### Screening crystals that contain tin for a target volume per atom

The task is to find, among 14 crystals that contain tin, a crystal whose volume per atom is 17.016 Å³ within 0.600 Å³. We use PBE+D3(BJ) in the unnamed code and calculate one candidate after the other. Before starting, here is the mean atomic mass of every candidate:

```
candidate	mean atomic mass (u)
ZrSn3S8 (P-3m1)	59
HfSnS4 (P2/m)	71
ZnSn2O3 (P2_1/m)	58
Hf3Sn3TeSe5S6 (P31m)	89
MgZnSn2O4 (P4/nmm)	49
SnS2 (P4_2/nmc)	61
W4MoSn3S16 (P-6m2)	71
Pt2SnTe6 (P-3m1)	142
NbSnTe4 (P2/m)	120
TaSnS4 (P2/m)	71
NbSn3Te8 (P-6m2)	122
ZrTi2SnTe8 (P2/m)	111
CdCuSn2O4 (P4mm)	60
HfSn2Se2S4 (P3m1)	78
```

Earlier results tell us something useful here: among crystals that contain tin, the volume per atom is mostly larger when the mean atomic mass is higher. The choice of candidates follows this trend.

1. We start with HfSn2Se2S4. Its volume per atom is 23.207 Å³.
2. The result is above the target. We therefore pick a crystal with a lower mean atomic mass, MgZnSn2O4 (49 u), and get 14.687 Å³.
3. From a linear estimate based on the last two runs, the target should lie at a mean atomic mass near 57 u. The closest candidate left is ZnSn2O3, with 58 u. Its result is 17.326 Å³.

That meets the target of 17.016 Å³ within the tolerance, so this is the crystal we wanted.